The question here is which of 13 crystals that contain zinc has a density of 5.545 g/cm³, within 0.060 g/cm³. The density is calculated one candidate at a time with PET-OMat-S+D3(BJ) in UPET.

The following table gives the mean atomic mass of all candidates, which is known beforehand.

```
candidate           mean atomic mass (u)
Zn3Cd2S5 (R3m)                      58.1
ZnCd3Te3S (Amm2)                   102.2
MgZn2Si3N6 (Cm)                     26.9
BaSrZn2S2O2 (Amm2)                  56.5
Zn3HgSe2S2 (Cm)                     77.3
MgZnSe2 (P3m1)                      61.9
ZnIn2S4 (P6_3mc)                    60.5
ZnCdTe2 (P-4m2)                    108.2
MgZn3O4 (Amm2)                      35.6
Zn3In2S6 (P3m1)                     56.2
ZnCdSeS (P3m1)                      72.2
ZnCu2GeTe4 (I-42m)                  96.9
MgZn3O4 (Cm)                        35.6
```

Among crystals that contain zinc, a higher mean atomic mass has mostly been found together with a higher density in earlier results, so this helped decide which candidate to try next.

Starting with Zn3In2S6, the density comes out as 4.356 g/cm³. This is too low, so the next candidate has a higher mean atomic mass: ZnCd3Te3S, with 102.2 u. It gives 5.564 g/cm³. This is within the tolerance of the target, so this crystal is the one that was looked for.